A prescribed density for WS2 (P6_3/mmc) and the biaxial strain in the (0001) plane required to reach it

The following question is considered: at which biaxial strain in the (0001) plane is a density of 8.310 g/cm³ obtained for WS2 (P6_3/mmc), within 0.020 g/cm³? It is answered by calculations with PBE+D3(BJ) in GPAW 26.7.0. The settings open to calculation are restricted to -3, -2, -1 and 0 %.

The first run, at 0 %, gives 7.888 g/cm³. The value obtained so far is too low. Since stretching a crystal usually lowers its density, the next run is made at -1 %, which gives 8.022 g/cm³.

From a straight line through the two most recent results, the target is expected at about -3.1 %. At -3 %, the closest setting available, 8.299 g/cm³ is obtained. The deviation from the target of 8.310 g/cm³ is within the tolerance, so the search stops here, after three runs in all.

For reference, the runs are summarised below in the sequence in which they were made.

```json
[
  {"strain (%)": 0, "density (g/cm³)": 7.888},
  {"strain (%)": -1, "density (g/cm³)": 8.022},
  {"strain (%)": -3, "density (g/cm³)": 8.299}
]
```